Problem: at which biaxial strain in the (0001) plane does the mean nearest-neighbour distance of ScAl2N3 (P3m1) reach 1.9429 Å, within 0.0008 Å? We answer this with calculations using PET-OMat-S in UPET. Runs are possible only at the settings -1, 0, +1 and +2 %.

A first calculation at 0 % yields 1.9369 Å. Physics helps here: stretching a crystal usually moves its atoms apart. The current value is too low. So we move to +2 %. Its result is 1.9453 Å. A linear estimate from the last two runs gives about +1.4 %. The nearest setting we can use is +1 %. There the value is 1.9413 Å. We cannot hit 1.9429 Å with any available setting. The two neighbours +1 % and +2 % bracket it, but both fall outside the tolerance. The closer one is +1 %, which gives 1.9413 Å. By linear interpolation, the target corresponds to about +1.4 %.